# Searching among crystals that contain gallium for a crystal with a set estimated Vickers hardness

I search 11 crystals that contain gallium for an estimated Vickers hardness of 5.38 GPa, within 0.30 GPa, calculating each candidate in turn with PET-OMat-S in UPET.

The volume per atom of each candidate is known from earlier calculations and is listed below.

```
candidate     structure  volume per atom (Å³)
Al2GaIn2N5          R3m                12.951
Ga3In5Sb8         I-4m2                34.068
Ga2In3As3P2        Imm2                25.913
Ga3InN4            P3m1                12.806
AlGaIn6N8          P3m1                14.713
Ga3InSbP3          Pmm2                24.138
Al4Ga4Sb5As3       P3m1                27.631
Ga2InAsN2          P3m1                16.829
Ga2In2As3N           Pm                22.879
AlGa4As5            R3m                23.765
Ga3In4AsP6           Cm                24.353
```

For crystals that contain gallium, earlier results link a larger volume per atom to a lower value of estimated Vickers hardness in most cases. I pick candidates with this in mind.

1. My first run is for Ga2In3As3P2, and the result is 4.80 GPa.
2. Too low, so I move to a smaller volume per atom and pick Ga3In4AsP6 (24.353 Å³). The result is 5.45 GPa.

That matches the target of 5.38 GPa within the tolerance, and I stop after two runs.